At which biaxial strain in the (001) plane does the minimum direct gap of PbS (rock salt) come to 1.420 eV, within 0.010 eV? This was determined from GLLB-SC calculations in GPAW. Each structure had been relaxed with r2SCAN before the present calculations. Only the settings 0, +1.2, +2.4 and +3.6 % are accessible in the present set of runs.

At 0 %, the initial calculation yields 1.155 eV. +1.2 % was tried next, because the first run, made at the end of the range of settings, gave a value that was too low and left candidates on one side only. It gave 1.263 eV. A straight line through the last two runs reaches the target at about +2.9 %. The nearest available setting, +2.4 %, gives 1.351 eV. Linear estimation from the last two results places the target near +3.3 %, so we ran +3.6 %, which yields 1.421 eV. The result agrees with the target of 1.420 eV within the tolerance, so the search stopped here.